Which of 11 crystals of space group Cm has a volume per atom of 11.0 Å³, within 0.6 Å³? The volume per atom is calculated with PET-MAD-S 1.6 in UPET 0.3.1, one candidate at a time. Each candidate comes with its mean atomic mass, which is already known:

```
candidate	mean atomic mass (u)
Al2Ga2SbAsP2	56.51
Sc2AlBN4	22.97
Al3GaB2P6	29.84
Al2Ga5InP8	47.82
Zn2AlAgSe3S	66.82
ZrTa2Nb3N6	67.99
Mg3Zn4Cd2Se9	70.56
Mg3ZnCd2Hg2Se8	87.25
GaIn5Sb3As3	102.82
MoAsP	67.28
Ge4Te3Se	94.04
```

The choice of candidate rests on a trend from earlier results for crystals of space group Cm. Those with a higher mean atomic mass mostly show a larger volume per atom.

We start with GaIn5Sb3As3 and obtain 30.5 Å³.

This is too high, so the next candidate has a lower mean atomic mass: Al3GaB2P6, at 29.84 u. It gives 17.3 Å³.

Above the target: the next choice is Sc2AlBN4, with a lower mean atomic mass of 22.97 u, giving 11.2 Å³.

That meets the tolerance. The search ends here after three runs.